Searching among crystals of space group C2/m for a chosen effective electron mass

Calculations with r2SCAN, run in GPAW 26.7.0, are used here to find which of 12 crystals of space group C2/m has an effective electron mass of 3.2 mₑ, within a tolerance of 0.1 mₑ, testing one candidate at a time.

For each of the candidates, the band gap is known from previous calculations:

```
candidate     band gap (eV)
SrTl2PbI6              2.79
Mg3ZnS4                2.27
MgZn2CdSi2O8           2.99
Tl2CO3                 2.81
Mg2ZnCdSe2S2           1.11
HfTiO4                 3.67
KCO2                   3.90
Sc2Al2InN5             1.92
Y4HfTi2SnO14           3.50
Cd2Sn3O8               1.85
Pb2SO5                 3.57
V2Cd2O7                2.81
```

For crystals of space group C2/m, earlier results suggest a useful rule: where the band gap is larger, the effective electron mass is mostly larger too. This helps decide which candidate to try.

The first candidate is SrTl2PbI6, whose effective electron mass comes out at 0.4 mₑ. Too low, so we move to a larger band gap. The choice is KCO2, whose band gap is 3.90 eV, and its result is 3.8 mₑ. Joining the last two results with a straight line points to a band gap near 3.70 eV. The closest remaining candidate is HfTiO4, at 3.67 eV, which yields 3.2 mₑ. This result is within the tolerance, and so this crystal is the answer to the search.